Biaxial strain in the (0001) plane as a control parameter for the in-plane stress of MoSeS (R3m)

This section describes a search for the biaxial strain in the (0001) plane that brings the in-plane stress of MoSeS (R3m) to -3.6 GPa, with a tolerance of 0.4 GPa. All runs use rev-vdW-DF2 in VASP. Runs are possible at the following settings only: -1.5, -0.75, +0.75 and +1.5 %.

Starting at +1.5 %, the first result is 3.4 GPa.

So far the result is too high. It is known that more stretching needs more tensile stress. The search is therefore moved to +0.75 %, and 1.7 GPa is obtained.

A linear estimate places the target at about -1.59 %. Since -1.5 % is the nearest setting available, the next run is made there, with a result of -3.8 GPa.

This is within the tolerance around the target of -3.6 GPa, and the search is ended after three runs.